Search over biaxial strain in the (100) plane for Ga2InN3 (Cm), target strain normal to the plane 1.6 % within 0.2 %, using PBE in VASP 6.6.1. Only -2, -1, +1 and +2 % are available as settings.

Start at +2 %, giving -1.5 %. Value too low. Because a crystal that is stretched in a plane usually gets thinner across it, the search moves to +1 %. Result: -0.8 %. A straight line through the last two results points to about -2.4 %. -2 % is the nearest setting and gives 1.6 %. This lies within tolerance. No further runs are needed.